The goal here is to find the strain along [110] under uniaxial stress at which Co2Cu2SbAs (P4mm) has a volume per atom of 14.41 Å³, within 0.01 Å³. We answer this with SevenNet-l3i5, using SevenNet 0.13.0. The set of allowed settings is limited to -0.75, 0, +0.75 and +1.5 %.

As a starting point, we take -0.75 %. The result is 14.38 Å³.

To correct a value that is too low, we use the fact that stretching a crystal usually gives it more volume. This leads to 0 %, and the run gives 14.41 Å³.

With this result close enough to 14.41 Å³, the search ends after two runs.